The aim is to find, among 16 crystals of four elements, one whose Debye temperature is 92.5 K within 20.0 K. Candidates are done one at a time, with PET-OMat-S in UPET. The candidates and their known mean atomic mass are as follows:

```json
[
  {"candidate": "Ta2Nb2VN5 (P-6m2)", "mean atomic mass (u)": 66.87},
  {"candidate": "Ni3Cu2AuSn2 (Pm)", "mean atomic mass (u)": 92.20},
  {"candidate": "Ni2AuPtSi2 (P3m1)", "mean atomic mass (u)": 94.27},
  {"candidate": "Nb4BP2N (P-3m1)", "mean atomic mass (u)": 57.30},
  {"candidate": "Ba2TaAlO6 (P4/mmm)", "mean atomic mass (u)": 57.86},
  {"candidate": "CrWPN (P3m1)", "mean atomic mass (u)": 70.20},
  {"candidate": "W2MoSi4Ge2 (Fmm2)", "mean atomic mass (u)": 80.14},
  {"candidate": "TiZnIn2N4 (P-6m2)", "mean atomic mass (u)": 49.86},
  {"candidate": "Ga2InSbP2 (I-4m2)", "mean atomic mass (u)": 73.00},
  {"candidate": "Cs4SnPb3I12 (Pm)", "mean atomic mass (u)": 139.74},
  {"candidate": "TiVMnFe (P4mm)", "mean atomic mass (u)": 52.40},
  {"candidate": "Fe3Co3Pb2C2 (P-4m2)", "mean atomic mass (u)": 78.28},
  {"candidate": "MgPb2Te2Se (I4/mmm)", "mean atomic mass (u)": 128.81},
  {"candidate": "ZrNi2IrSi4 (Pm)", "mean atomic mass (u)": 64.15},
  {"candidate": "TiFe2BiO6 (R3)", "mean atomic mass (u)": 46.45},
  {"candidate": "TiTaVC3 (I4mm)", "mean atomic mass (u)": 52.63}
]
```

For crystals of four elements, earlier results link mean atomic mass and Debye temperature. A higher mean atomic mass usually comes with a lower Debye temperature. The next candidate is chosen on this basis.

The first calculation, for Ga2InSbP2, gives 297.7 K.

That is too high. The next candidate has a higher mean atomic mass. It is Ni2AuPtSi2, at 94.27 u, and it gives 272.4 K.

Since this exceeds the target, the search moves to a higher mean atomic mass. MgPb2Te2Se has 128.81 u and gives 184.1 K.

The value is too high. So the next pick is Cs4SnPb3I12, whose mean atomic mass is higher, at 139.74 u. It gives 87.0 K.

Its value meets the target of 92.5 K. This is the crystal that was looked for.